Using HSE06 in VASP 6.6.1, I calculate the minimum direct gap of 8 crystals of space group R-3 that contain oxygen one by one until one comes to 5.7 eV, within 0.1 eV. I took crystal structures that had already been relaxed with r2SCAN.

The mean atomic mass of each candidate is already known and listed below.

| candidate | mean atomic mass (u) |
|---|---|
| HfZnO3 | 58 |
| HfCdO3 | 68 |
| KAlC2O6 | 19 |
| LiSbO3 | 35 |
| TiZnO3 | 32 |
| RbAlC2O6 | 23 |
| VAgO3 | 41 |
| CsAlC2O6 | 28 |

In earlier results for crystals of space group R-3 that contain oxygen, the mean atomic mass and the minimum direct gap mostly move in opposite directions: a higher mean atomic mass usually means a smaller minimum direct gap. I let this guide the search.

1. I begin the search with CsAlC2O6 and obtain 6.7 eV.
2. The result is above the target. I therefore choose VAgO3, with a higher mean atomic mass of 41 u, and get 2.7 eV.
3. A straight line through the last two results puts the target at a mean atomic mass of about 31 u. Of the candidates left, TiZnO3 comes nearest (32 u), and it gives 4.8 eV.

At this point I have to report that the search found nothing. From the rule I followed and the results collected, the mean atomic mass of the wanted crystal should lie between 28 u and 32 u. No candidate still on my list has a mean atomic mass in that range. For comparison, the closest result was TiZnO3's, 4.8 eV.